**Finding the thickness of a film with (100) faces that gives VO2 (P4_2/mnm) a wanted surface energy**

At which thickness of a film with (100) faces does the surface energy of VO2 (P4_2/mnm) reach 0.717 J/m², within 0.004 J/m²? This is answered with PET-OMAD-S calculations in UPET. Only the following settings can be run: 4.6, 6.9, 9.1 and 11.4 Å.

At 11.4 Å the result is 0.705 J/m². Next run: 6.9 Å, which gives 0.741 J/m². It was chosen because the first run used a setting at one end of the range and gave too low a value, so all remaining candidates lie on one side. The runs at 6.9 Å and 11.4 Å lie on either side of the target. We choose 9.1 Å between them and obtain 0.715 J/m². The result falls within the tolerance. No further runs are needed.